Goal: a uniaxial stress of 6.13 GPa for HfTiV2N4 (Pmm2), within 0.70 GPa, by adjusting the strain along [001] under uniaxial stress. Calculations: PBEsol, VASP. I have -1.6, -0.8, +0.8 and +1.6 % to choose from when setting up runs, and nothing in between.

I began with -1.6 % and got -6.83 GPa. The result so far is too low. Since more stretching needs more tensile stress, I moved to +0.8 %, which gives 3.30 GPa. Drawing a straight line through the last two results puts the target near +1.47 %. So next is +1.6 %, giving 6.59 GPa. The target of 6.13 GPa is met within the tolerance, and the search stops.